The target for InB2N3 (Cmc2_1) is a volume per atom of 8.193 Å³, within 0.020 Å³. The setting to find is the biaxial strain in the (100) plane, and PET-OMAD-S calculations in UPET 0.3.1 are used for it. The choice is limited to -1.5, -0.75, 0, +0.75 and +1.5 %. Settings in between can't be run.

The first run, at -1.5 %, gives 8.105 Å³. We are too low at the moment. Since stretching a crystal usually gives it more volume, -0.75 % is the sensible next step. It comes out at 8.202 Å³. That matches 8.193 Å³ within the tolerance, so no more runs are needed.